The aim is to identify, from 11 crystals of space group R-3m, a crystal whose Debye temperature equals 533 K with a tolerance of 10 K. Candidates are calculated one after another with PBE in VASP.

Earlier calculations provide the mean nearest-neighbour distance for every candidate, as summarised in the following table.

| candidate | mean nearest-neighbour distance (Å) |
|---|---|
| CsLi6BiO6 | 2.0931 |
| Al2PN | 2.2347 |
| Sn2SeS | 2.9580 |
| TiAlC2 | 2.1538 |
| SiGe | 2.3922 |
| BaPbF4 | 2.6153 |
| TlBiTe2 | 3.2509 |
| TiTaSi2 | 2.5495 |
| PbSnS2 | 2.9484 |
| SnPbSe2 | 3.0541 |
| Hf5C2N3 | 2.2765 |

Earlier results for crystals of space group R-3m indicate that those with a larger mean nearest-neighbour distance mostly have a lower Debye temperature, and this trend guides the choice of candidates. The search starts with TlBiTe2, yielding 150 K. Since the result lies below the target, the next candidate should have a smaller mean nearest-neighbour distance. The choice is SiGe (2.3922 Å), giving 448 K. Joining the two most recent results with a straight line indicates a mean nearest-neighbour distance of roughly 2.1473 Å. TiAlC2, at 2.1538 Å, is the closest remaining choice and returns 739 K. From a linear estimate through the last two points, the target should lie at a mean nearest-neighbour distance of approximately 2.3226 Å. We therefore calculate Hf5C2N3 (2.2765 Å), the nearest remaining candidate, obtaining 538 K. This crystal thus satisfies the target, and the search ends after four runs in total.